The aim is to find the thickness of a film with (110) faces that brings the ionisation energy of ZnTe (zinc blende) to 5.125 eV with a tolerance of 0.007 eV. Calculations are carried out at the PBEsol level in the unnamed code. No settings other than 4.3, 8.6, 13 and 17.3 Å were included in the calculations.

At 4.3 Å, the first run returns 5.358 eV. The starting setting lay at the end of the available range and produced a value that was too high. Only settings on one side are thus admissible, and 13 Å, tested next, gives 5.143 eV.

Although the last step approached the target, it fell short, so a run further on, at 17.3 Å, is made. This yields 5.126 eV. The target is reproduced within the tolerance, and the search terminates at this point.